One at a time, 10 crystals that contain aluminium are calculated with PBEsol in the unnamed plane-wave code until one shows a minimum direct gap of 1.5 eV, within 0.1 eV. For each candidate, earlier calculations give the formation energy shown in the table.

<table>
<tr><th>candidate</th><th>formation energy (eV/atom)</th></tr>
<tr><td>Al5Ga3N8 (Pm)</td><td>-1.1356</td></tr>
<tr><td>Al5GaN6 (P31m)</td><td>-1.3229</td></tr>
<tr><td>GaAlN2 (P4/mmm)</td><td>-0.7306</td></tr>
<tr><td>AlGa2AsP2 (P3m1)</td><td>-0.4213</td></tr>
<tr><td>NaMgAlSe3 (C2/c)</td><td>-0.8723</td></tr>
<tr><td>ScAl2GaO6 (Cm)</td><td>-2.8236</td></tr>
<tr><td>Al2In3As2P3 (R3m)</td><td>-0.2960</td></tr>
<tr><td>AlInBP3 (Cm)</td><td>-0.2257</td></tr>
<tr><td>La2ScAlO6 (P-6m2)</td><td>-3.3223</td></tr>
<tr><td>Ba2AlSbO6 (P4/mmm)</td><td>-2.4981</td></tr>
</table>

Earlier results for crystals that contain aluminium show that those with a higher formation energy mostly have a smaller minimum direct gap, which guides the choice among these candidates.

The search starts with Al5GaN6, which gives 3.7 eV.

Too high a result calls for a higher formation energy, and AlInBP3, with -0.2257 eV/atom, gives 0.6 eV.

Taking a straight line through the last two results, a formation energy of about -0.5442 eV/atom should meet the target. This makes AlGa2AsP2, at -0.4213 eV/atom, the next choice, and it gives 1.3 eV.

Too low a result calls for a lower formation energy, and GaAlN2, with -0.7306 eV/atom, gives 2.2 eV.

Taken together, the results so far and the rule guiding the search place the sought crystal at a formation energy between -0.7306 eV/atom and -0.4213 eV/atom. None of the candidates not yet computed falls in that range, so the search closes after four runs without a match. The nearest value came from AlGa2AsP2, at 1.3 eV.